Using VASP 6.6.1 with DSH, we vary the pressure for CO2 (rutile) until its minimum direct gap comes to 12.167 eV, within 0.010 eV. Structures used here come from earlier relaxations with HSE06+D3. Runs are possible only at 0, 2, 4 and 8 GPa, so the answer is limited to these settings.

At 2 GPa, the first result is 12.303 eV.

Too high, but a single run does not tell us the direction. At 4 GPa the result is 12.257 eV.

A straight line through the last two runs reaches the target at about 7.9 GPa. The nearest available setting is 8 GPa, which gives 12.170 eV.

Three runs were needed. The final run at 8 GPa gives 12.170 eV, which meets the target.

Every run described above appears in the following table, in order of execution.

\begin{tabular}{lr}
\hline
pressure (GPa) & minimum direct gap (eV) \\
\hline
2 & 12.303 \\
4 & 12.257 \\
8 & 12.170 \\
\hline
\end{tabular}